### A target density among crystals that contain gold

The task: find one of 14 crystals that contain gold whose density is 15.87 g/cm³, within 0.30 g/cm³. We calculate candidates one by one with EAM in LAMMPS 22 Jul 2025.

Each candidate comes with a known mean atomic mass, listed below.

```
candidate          mean atomic mass (u)
Ta3Au (Pm-3n)                       185
Au2Pt (Cmcm)                        196
Cu3Au (P-6m2)                        97
AgAu4 (P-1)                         179
Al6AgAu (P4/mmm)                     58
Au4Pt (Immm)                        197
CuAu (Amm2)                         130
AgAu3 (C2/m)                        175
Au3Pt (P-6m2)                       196
AgAuPt2 (P2/m)                      174
MgAuPd6 (P4/mmm)                    107
Ni3Au (R-3m)                         93
TaAu3 (Fm-3m)                       193
AgAu2Pd2Pt (Amm2)                   152
```

Among crystals that contain gold, a higher mean atomic mass mostly goes with a higher density, as earlier results show. This guides our next pick.

1. AgAuPt2 goes first. It gives 18.53 g/cm³.
2. Too high. AgAu2Pd2Pt has a lower mean atomic mass, 152 u. Its result is 15.92 g/cm³.

AgAu2Pd2Pt gives 15.92 g/cm³, which meets the target of 15.87 g/cm³. We stop after two runs.